At which biaxial strain in the (001) plane does SiO2 (rutile) have a density of 4.265 g/cm³? A deviation of up to 0.008 g/cm³ is accepted. The search uses PET-MAD-S 1.6 calculations run in UPET 0.3.1. Runs are possible only at the following settings: -0.8, 0, +0.8 and +1.6 %.

At -0.8 %, the first run gives 4.319 g/cm³. The last result was too high. It follows from physics that stretching a crystal usually lowers its density. The search accordingly proceeds to +0.8 %. The run gives 4.218 g/cm³. By a straight line through the last two points, the target lies near +0.06 %. 0 % is the nearest setting available. It yields 4.268 g/cm³. The tolerance is met. The search concludes with three runs in total.